### Tuning the volume per atom of ZnS (zinc blende) by biaxial strain in the (001) plane

This run series determines the biaxial strain in the (001) plane at which the volume per atom of ZnS (zinc blende) reaches 20.322 Å³, within 0.020 Å³. Each run is a PBE calculation in ABINIT 10.8.3. The available settings are limited to -1, 0, +1 and +2 %.

The first run is at 0 %. It gives 20.160 Å³. The value so far is too low. Since stretching a crystal usually gives it more volume, the next setting is taken from the side this points to. That setting is +1 %. It gives 20.316 Å³. The result matches the target of 20.322 Å³ within the tolerance. No further runs are needed.